Screening crystals of space group R3m for a target minimum direct gap

Among 10 crystals of space group R3m, one with a minimum direct gap of 4.113 eV (tolerance 0.050 eV) is sought. Candidates are calculated one after the other with revPBE in SIESTA. These calculations start from structures that had previously been relaxed with PBE. Each candidate's mean atomic mass, which is known beforehand, is given below.

```
candidate,mean atomic mass (u)
Al2O3,20.39
Al4InSb5,83.15
Sc2AlIn2N5,41.66
YSc2In2N5,47.85
Sc2GaIn2N5,45.93
ZnPbSeS,95.90
CdPbSe2,119.39
HgPbSeS,129.71
CdPbSeS,107.66
Al2Ga3P5,41.80
```

Among crystals of space group R3m, a higher mean atomic mass has mostly gone together with a smaller minimum direct gap in earlier results. The search uses this as a guide.

Starting with HgPbSeS, we obtain a minimum direct gap of 0.862 eV. To bring the value up, we go to a lower mean atomic mass. The candidate Al2O3, at 20.39 u, gives 4.141 eV. It matches the target of 4.113 eV within the tolerance, and the search stops after two runs.